## Volume per atom as a control on the pressure of Sn (Pm-3m)

We ask at which volume per atom the pressure of Sn (Pm-3m) reaches 5 GPa, within 1 GPa, and answer this with calculations using revPBE in VASP 6.6.1. We restrict the runs to 26.362, 27.56, 28.759, 29.957, 31.155 and 32.354 Å³, and no intermediate settings are computed.

Starting at 31.155 Å³, we find -1 GPa. The current result is too low, and a smaller volume means a higher pressure. The next run therefore uses 27.56 Å³ and yields 5 GPa. This meets the target of 5 GPa within the tolerance, so no further runs are needed.